Here we search among 14 crystals that contain arsenic for a volume per atom of 19.2 Å³. A result within 0.4 Å³ counts as a match. We calculate the candidates one after another with PBEsol in VASP.

To guide the search, we can use the mean atomic mass, which is known for all candidates. Here it is:

```
candidate      structure  mean atomic mass (u)
Ga3In4Sb6As          R3m                 105.3
Y2VAsO8            I-4m2                  36.0
Sc2AsN                Cm                  44.7
ZrAgSiAs          P4/nmm                  75.5
YAsTeSe              R3m                  92.6
AlInAsP              R3m                  61.9
Ba3Pd6Sb2AsP3         Cm                  97.5
AlGaInAs3             Pm                  72.7
Na3AsSe2S2          P2_1                  45.7
AlInAs2           P4/mmm                  72.9
Zn2AsI              R-3m                  83.1
AlGa4As2P3           R3m                  54.9
AlGa2AsP2           P3m1                  50.5
AlIn2SbAs4          P3m1                  84.8
```

When we choose among the candidates, a pattern from earlier results helps. In crystals that contain arsenic, those with a higher mean atomic mass mostly also have a larger volume per atom. First we take Na3AsSe2S2, for which the volume per atom is 22.9 Å³. Since the value exceeds the target, the next candidate should have a lower mean atomic mass. The calculation for Y2VAsO8, whose mean atomic mass is 36.0 u, gives 13.1 Å³. The last two results define a straight line, and that line meets the target at a mean atomic mass of about 42.0 u. Of the remaining candidates, Sc2AsN, with 44.7 u, is the best match. It gives 18.9 Å³. This falls within the tolerance, so the search is complete after three runs, and this crystal is our answer.